We look for the biaxial strain in the (11-20) plane that brings the maximum zone-centre phonon frequency without LO shift of GaP (R-3m) to 476.5 cm⁻¹ within 1.0 cm⁻¹, calculating with r2SCAN in the unnamed plane-wave code. Within this protocol, a run can be made at each of -1, -0.5, 0, +0.5 and +1 %, and at no setting outside this list.

Starting at 0 %, the result is 465.7 cm⁻¹. The value is too low so far. To learn how it responds, the next run is at -0.5 %, giving 471.3 cm⁻¹.

A straight line through the last two runs reaches the target at about -0.96 %. The nearest available setting is -1 %, which gives 477.1 cm⁻¹. This value satisfies the tolerance, so the protocol stops at this point.